AlGa2InO6 (R3): finding the biaxial strain in the (0001) plane that gives a chosen band gap

We seek the biaxial strain in the (0001) plane at which the band gap of AlGa2InO6 (R3) comes to 2.414 eV, within 0.010 eV. Each run is a calculation with PBE in VASP 6.6.1. The settings open to calculation are -1, -0.5, 0, +0.5 and +1 %.

At +0.5 %, the calculation yields 2.343 eV. With the value below the target, a probe at 0 % follows. It returns 2.413 eV. With this result the target is met within the tolerance. In total the search took two runs.